This brief seeks the biaxial strain in the (001) plane that brings the minimum optical phonon frequency of ScInN2 (P-4m2) to 155.25 cm⁻¹ within 0.50 cm⁻¹, using PBEsol in VASP 6.6.1. No settings other than -1, -0.5, 0, +0.5 and +1 % are available for calculation.

At +0.5 %, the first result is 162.62 cm⁻¹. This lies above the target, and one point gives no direction. A second run at -0.5 % returns 157.95 cm⁻¹. A linear estimate from the last two runs puts the target near -1.08 %. The closest setting available, -1 %, gives 155.35 cm⁻¹. The result is close enough to the target, and no further runs are needed.